Setting the mean nearest-neighbour distance of Li7NbO6 (R3) through the biaxial strain in the (0001) plane

For Li7NbO6 (R3), the aim is to find the biaxial strain in the (0001) plane at which the mean nearest-neighbour distance becomes 1.95 Å, within 0.01 Å. This was done with PBEsol, using the unnamed code. Keep in mind that we can run it at -2, -1, 0, +1 and +2 %, and at no other setting.

Starting at 0 %, the result was 1.92 Å. Up to now the value is too low. It is known that stretching a crystal usually moves its atoms apart. Following that, the search moves on to +2 %, where the result is 1.95 Å. That meets the target within the tolerance, so there was no need to go further. In all, the search used two runs.